**Target volume per atom within crystals of space group P4_2/mcm: candidate search**

Sought is the crystal among 9 crystals of space group P4_2/mcm with a volume per atom of 26.73 Å³, within 0.90 Å³. The volume per atom is calculated one candidate at a time with PBE in VASP.

Known values of the mean atomic mass for all candidates are as follows.

```json
[
  {"candidate": "CuH2", "mean atomic mass (u)": 22},
  {"candidate": "Ba2ZnP2", "mean atomic mass (u)": 80},
  {"candidate": "Tl", "mean atomic mass (u)": 204},
  {"candidate": "ScAl3F", "mean atomic mass (u)": 29},
  {"candidate": "C", "mean atomic mass (u)": 12},
  {"candidate": "K", "mean atomic mass (u)": 39},
  {"candidate": "Ca2O", "mean atomic mass (u)": 32},
  {"candidate": "GaSe4", "mean atomic mass (u)": 77},
  {"candidate": "PdB3", "mean atomic mass (u)": 35}
]
```

The choice is guided by a trend seen in earlier results for crystals of space group P4_2/mcm: the mean atomic mass and the volume per atom mostly rise together.

The first candidate is Ca2O, with a volume per atom of 31.27 Å³.

The result is too high. CuH2, whose mean atomic mass is lower at 22 u, follows and gives 8.70 Å³.

Too low. A higher mean atomic mass is chosen next, that of ScAl3F (29 u), which yields 28.26 Å³.

No crystal meeting the target of 26.73 Å³ was found. The results and the search rule place the required mean atomic mass in the interval from 22 u to 29 u, and this interval is not reached by any candidate not yet computed. The result closest to it was that of ScAl3F, with 28.26 Å³.